This search finds the biaxial strain in the (001) plane for which the volume per atom of Al5AsP4 (I-4) equals 20.78 Å³ within 0.03 Å³. Calculations: r2SCAN, GPAW 26.7.0. The available settings are -3, -2, -1 and 0 %. No other settings can be run.

At 0 %, the first run gives 21.02 Å³. The value so far is too high. Since stretching a crystal usually gives it more volume, the next setting is −1 %. It gives 20.80 Å³. That is close enough to 20.78 Å³. The search stops after two runs.